Calculations with PBE in VASP were run to find the share of Ge replaced by Si that brought the maximum zone-centre vibration frequency of Ge (diamond) to 395.7 cm⁻¹ within 2.0 cm⁻¹. Runs were possible only at 37.5, 50, 75 and 100 %.

A first calculation at 50 % returned 399.1 cm⁻¹. This was too high. With only one run, the direction was not yet known, so a second run was made at 100 %. It gave 502.5 cm⁻¹.

That step was in the wrong direction. A run at 37.5 % on the opposite side followed and returned 390.3 cm⁻¹. Although 395.7 cm⁻¹ fell between the results for 37.5 % and 50 %, neither was within the tolerance, and these two settings were adjacent. The closest run was 50 %, which gave 399.1 cm⁻¹. By linear interpolation, the target corresponded to about 45 %.